**Finding the share of Nb replaced by Ta at which NbN (I4_1md) reaches a target density**

To find the share of Nb replaced by Ta that gives NbN (I4_1md) a density of 9.9 g/cm³ (within 0.3 g/cm³), I ran a series of r2SCAN calculations in GPAW. Only the following settings can be run: 0, 25, 50, 75 and 100 %.

The first run, at 0 %, gives 8.2 g/cm³. The first run used a setting at one end of the range, and its value came out too low. That leaves only the settings on one side, so the next run uses 50 %. It gives 11.6 g/cm³. A straight line through the last two runs reaches the target at about 25 %. The nearest available setting is 25 %, which gives 9.9 g/cm³. That is within tolerance of the target, so the search stops here.